At which biaxial strain in its plane does the minimum direct gap of Sb4Se3S3 (single layer) come to 1.890 eV, within 0.002 eV? This is answered by HSE06@PBE calculations carried out in GPAW. Structures relaxed beforehand with r2SCAN were used. Results can be obtained at 0, +1, +2 and +4 % and at no intermediate or additional settings.

The first run, at +1 %, gives 1.884 eV.

This is too low, and the direction is not yet known, so a second run is made at +4 %. It gives 1.685 eV.

The last step went the wrong way, so 0 %, on the other side, is tried next. It gives 1.890 eV.

This result lies within the tolerance of the target value, so no further runs were made.

A complete list of the runs, in chronological order, is given below.

```
strain (%)  minimum direct gap (eV)
1                             1.884
4                             1.685
0                             1.890
```